The aim is to find the shear strain between [001] and [110] at which AlRu (CsCl type) has a mean nearest-neighbour distance of 2.537 Å, to within 0.003 Å. Each run uses HSE06 in the unnamed plane-wave code. No setting other than 0, +1.5, +3 and +4.5 % is available for a run.

The first run, at 0 %, gives 2.573 Å. A value too high at the extreme setting leaves settings on one side only. Of these, +3 % comes next. Its result is 2.537 Å. This is within the tolerance, and the search ends.